The question here is which biaxial strain in the (11-20) plane brings the volume per atom of Zn3CdSe2S2 (R3m) to 23.151 Å³, within 0.040 Å³. I ran PBEsol in SIESTA to find it. The available runs cover -1.2, 0, +1.2 and +2.4 % and nothing in between.

The run at +1.2 % comes out at 22.837 Å³. At this point the value was too low, and it is known that stretching a crystal usually gives it more volume. Following that, I tried +2.4 %, which gave 23.154 Å³.

That is within the tolerance, so I ended the search here after two runs. An interpolation between the runs puts exactly 23.151 Å³ at about +2.39 %.